# Screening crystals of space group P-6m2 that contain molybdenum by elastic constant C33

Here the task is to find, among 15 crystals of space group P-6m2 that contain molybdenum, a crystal whose elastic constant C33 is 518.7 GPa, with a tolerance of 20.0 GPa. Each candidate is calculated separately with PBEsol, running VASP 6.6.1. I start from the mean nearest-neighbour distance of the candidates, which is known from earlier calculations:

\begin{tabular}{lr}
\hline
candidate & mean nearest-neighbour distance (Å) \\
\hline
NiRu2Mo & 2.5797 \\
CrMo3N4 & 2.0972 \\
TaMoN2 & 2.1729 \\
NbAlMoC & 2.2946 \\
WMo2C3 & 2.1846 \\
TaMoC2 & 2.2005 \\
W3Mo2C5 & 2.1877 \\
Mo2AsP & 2.4642 \\
NbMoN2 & 2.1821 \\
W2MoN3 & 2.1609 \\
NbMo2CN2 & 2.1793 \\
Nb2Mo3N5 & 2.1782 \\
CrMoCN & 2.0577 \\
TiCo6Mo & 2.4351 \\
NbMo3N4 & 2.1603 \\
\hline
\end{tabular}

Within crystals of space group P-6m2 that contain molybdenum, earlier results point to a trend: the mean nearest-neighbour distance and the elastic constant C33 mostly move in opposite directions. I choose the next candidate with this in mind. Starting with W2MoN3, I get 730.2 GPa. Since the value lies above the target, I choose a crystal with a larger mean nearest-neighbour distance. This is TiCo6Mo (2.4351 Å), which gives 522.3 GPa. This is near enough to 518.7 GPa, and I take this crystal as the one sought.